This search went through 11 films that contain silicon to find one with an ionisation energy of 5.291 eV, within 0.200 eV, with the ionisation energy obtained for each candidate in turn from PBE+D3(BJ) calculations in CP2K. All structures used here had first been relaxed with PBEsol.

The band gap of each candidate was already known from earlier calculations and is listed below.

```
candidate      crystal structure             film  band gap (eV)
SiGe3Sn2(010)                 Cm  4.2 Å, H-capped           1.86
ZnSiCS(11-20)                R3m            8.2 Å           0.78
SiC3(11-20)                  R3m            4.2 Å           0.46
MgSiN2(110)                I-42d            4.9 Å           1.99
SnSiO4(100)                  I-4            7.9 Å           3.07
SiO2(0001)                P3_221            9.1 Å           3.71
SiGeO4(010)               P2_1/c            8.6 Å           2.91
Si2GeN4(010)              P2_1/m            4.4 Å           0.67
In2Si2O7(110)               C2/m            5.2 Å           2.06
NaAlSi(100)               P4/nmm            4.1 Å           0.41
ZnSiP2(11-20)               P3m1            3.7 Å           1.58
```

For films that contain silicon, earlier results had shown that the band gap and the ionisation energy mostly rose together, with a larger band gap giving a higher ionisation energy. We relied on this when choosing.

The search began with NaAlSi(100). Its ionisation energy was calculated as 3.389 eV.

With the result too low, we chose ZnSiP2(11-20), whose band gap of 1.58 eV was larger. Its calculation gave 5.813 eV.

Because the last result was too high, ZnSiCS(11-20), with a smaller band gap of 0.78 eV, was calculated next and gave 4.728 eV.

At this point the search was ended. The results gathered over three runs and the rule behind the search indicated a band gap between 0.78 eV and 1.58 eV for the wanted crystal, but no candidate that had not yet been tried lay there. The closest value recorded was 5.813 eV, found for ZnSiP2(11-20).